This brief looks among 8 crystals that contain scandium for one with a minimum direct gap of 0.83 eV, with a tolerance of 0.05 eV. Runs use r2SCAN+D3(BJ) in VASP, one candidate at a time.

The mean atomic mass is already known for each candidate, as listed below.

```
candidate,structure,mean atomic mass (u)
Mg2Sc2Te2S3,P-3m1,54.43
ScCl3,R-3,37.83
Sc4Bi2Te8Se,Cm,113.17
ScB7N8,Cm,14.54
ScBN2,R3,20.95
ScSbSe3,R3m,80.73
ScAlSe3,P3m1,61.77
ScAsTeSe2,R3m,81.08
```

Guide for the choice: in earlier results for crystals that contain scandium, crystals with a higher mean atomic mass have mostly had a smaller minimum direct gap.

1. The first candidate is ScAsTeSe2, and its minimum direct gap comes out as 0.48 eV.
2. That is too low, so I turn to a crystal with a lower mean atomic mass: ScAlSe3, at 61.77 u. It gives 1.84 eV.
3. Drawing a straight line through the last two points, I expect the target at a mean atomic mass of roughly 76.11 u. I pick ScSbSe3 (80.73 u) and get 1.12 eV.

The search closes without a hit. Aiming at 0.83 eV, I expected the wanted mean atomic mass to fall between 80.73 u and 81.08 u, following the results so far and the search rule. No candidate left untried falls in that range. My closest result was 1.12 eV, for ScSbSe3.